**Tuning of AlAgSeO (R3m) toward a target density by means of the share of Al replaced by Ga**

Calculations with PBE+D3(BJ), performed in Quantum ESPRESSO, are used to find the share of Al replaced by Ga that brings the density of AlAgSeO (R3m) to 6.0 g/cm³ within 0.1 g/cm³. The settings accessible to the calculations are restricted to 0, 25, 50, 75 and 100 %.

The first calculation, at 100 %, gives 6.7 g/cm³. Since the value at the extreme setting used first was too high, the search was continued on the only remaining side, with 50 %. A value of 6.2 g/cm³ was obtained. The straight line through the two latest values crosses the target at roughly 30 %. Accordingly, 25 % is chosen as the nearest available setting, and 6.0 g/cm³ is obtained. This result meets the target within the tolerance. The search was accordingly concluded, three runs having been made in all.